The search covers 11 crystals of space group P2_1/m. Target: a mean nearest-neighbour distance of 2.44 Å, tolerance 0.02 Å. Each candidate is calculated separately with PBE in VASP. Each candidate's mean atomic mass is available in advance, as listed:

```
candidate  mean atomic mass (u)
Ti3PtSi4                   56.4
Sn3S2                      84.0
HfSnO4                     60.2
PdPtSiGe                  100.6
MoSiGe                     65.6
ZrHfSi2                    81.5
PdPtSi2                    89.4
ZrHfCuP                    91.1
Ti3CN2                     30.6
Li4H3BrO3                  14.4
MgSn2O3                    51.6
```

Within crystals of space group P2_1/m, earlier results link a higher mean atomic mass to a larger mean nearest-neighbour distance in most cases. The selection relies on this.

The first candidate is HfSnO4, with a mean nearest-neighbour distance of 2.05 Å.

Since the value falls short of the target, PdPtSi2 is chosen next for its higher mean atomic mass of 89.4 u. Result: 2.45 Å.

This crystal satisfies the requirement, so no further candidates are checked. Total: two runs.